For In2AsP (P-4m2), which share of In replaced by Al gives a lattice parameter a of 4.23 Å? A result within 0.02 Å counts. We find out with SevenNet-l3i5 in SevenNet 0.13.0. Pick from 0, 25, 50, 75 and 100 %. Those are the only settings we can run.

Our first setting is 0 %. It gives 4.29 Å. Since the first setting was at the end of the list and gave a value that is too high, the remaining settings all lie on one side. We take 25 %. The result is 4.22 Å. This is close enough to the target of 4.23 Å, and we stop after two runs. An interpolation between the runs puts exactly 4.23 Å at roughly 21.4 %.